Search over strain along [001] under uniaxial stress for a prescribed uniaxial stress of Al5AsP4 (I-4)

This section describes a search for the strain along [001] under uniaxial stress that brings the uniaxial stress of Al5AsP4 (I-4) to 1.06 GPa, within 0.20 GPa. All runs use PBEsol in GPAW. Runs can be carried out at -2.4, -1.2, +1.2 and +2.4 % only.

The search begins at +2.4 %, where the result is 2.04 GPa.

At this stage the result is too high. It is known that more stretching needs more tensile stress. The search therefore moves to +1.2 %, where the calculated value is 0.99 GPa. The deviation from 1.06 GPa is within the tolerance. The search is therefore complete after two runs.